# Dependence of the density of CsRbPtCl6 (F-43m) on pressure

For CsRbPtCl6 (F-43m), the pressure that gives a density of 5.278 g/cm³ within 0.060 g/cm³ is determined with PBEsol, using VASP 6.6.1. Calculations can be carried out at 0, 2, 4 and 8 GPa and at no other settings.

The first run, at 2 GPa, gives 4.574 g/cm³. The value obtained so far is too low. Since pressure raises the density, 4 GPa was run next, and 4.883 g/cm³ was obtained. A straight line through the last two runs reaches the target at about 6.6 GPa. The nearest available setting, 8 GPa, gives 5.318 g/cm³. The result is close enough to 5.278 g/cm³, so the search is ended. In total, three runs were made.